## Determination of the thickness of a film with (11-20) faces required for a target band gap in NaLi5P2 (P3m1)

Calculations at the PBEsol level with GPAW 26.7.0 were used to find the thickness of a film with (11-20) faces for which the band gap of NaLi5P2 (P3m1) equals 1.14 eV to within 0.02 eV. The available settings are restricted to 4.3, 6.5, 8.6 and 10.8 Å.

At 4.3 Å, a value of 0.64 eV was obtained. The first run was performed at an end of the range of settings and fell short of the target. The remaining candidates therefore lay on one side only, and the calculation was repeated with 6.5 Å, giving 0.94 eV.

The direction of the last step was correct, but a larger change was needed. At 8.6 Å, a value of 0.99 eV was found. The result moved toward the target without reaching it. A run at 10.8 Å, further in the same direction, gave 1.14 eV. Agreement within the tolerance was thereby reached after four runs, and the search was ended.

The following table collects every run described in this section, in the sequence in which it was carried out.

| thickness (Å) | band gap (eV) |
|---|---|
| 4.3 | 0.64 |
| 6.5 | 0.94 |
| 8.6 | 0.99 |
| 10.8 | 1.14 |